### Search over pressure for a chosen band gap of LiF (rock salt)

For LiF (rock salt), the pressure is sought at which the band gap comes to 13.038 eV (within 0.050 eV). Calculations with PBE0@PBE in GPAW were used for this. Geometries were taken from a previous relaxation with r2SCAN. Only a fixed set of settings can be used for the runs, namely 0, 2.5, 5, 7.5 and 10 GPa.

Starting at 0 GPa, the result is 12.471 eV. 2.5 GPa was taken next, giving 12.758 eV. This follows because the first run, made at an extreme setting, was too low, so only settings on one side were left.

A straight line through the last two runs reaches the target at about 4.9 GPa. The nearest available setting is 5 GPa, which gives 13.044 eV. The target of 13.038 eV is thus met within tolerance, and the search stops here.